Among 10 crystals of space group R-3m, we seek one with a band gap of 1.876 eV (within 0.200 eV). Candidates are calculated singly, with r2SCAN in VASP 6.6.1, until one meets this.

For each candidate, the formation energy is already known from previous calculations. These values are collected below.

```
candidate   formation energy (eV/atom)
MoB2                            -0.445
SnC                              0.782
TaRu                            -0.031
Cu6Pt                           -0.028
Y4Zr3HfO14                      -3.867
Cs2ClF                          -2.527
B6O                             -0.762
Y4Hf3SnO14                      -3.678
SrSn2As2                        -0.637
KBiS2                           -0.941
```

For crystals of space group R-3m, previous results indicate that the band gap is mostly smaller where the formation energy is higher. The search makes use of this when choosing the next crystal. The first candidate is Y4Hf3SnO14, whose band gap comes out as 4.213 eV. As the result lies above the target, the next choice is Cs2ClF, with a higher formation energy of -2.527 eV/atom. It gives 5.632 eV. Contrary to the rule of thumb, Cs2ClF takes us further from the target. Clearly formation energy is not the only factor, and we continue. Since the value exceeds the target, the next candidate should have a higher formation energy. This is Cu6Pt, at -0.028 eV/atom, which yields 0.000 eV. Assuming a straight line through the last two results gives an estimated formation energy of -0.860 eV/atom. Of the candidates still open, KBiS2, with -0.941 eV/atom, is closest. It gives 1.779 eV. That matches the target, 1.876 eV, and the search ends here.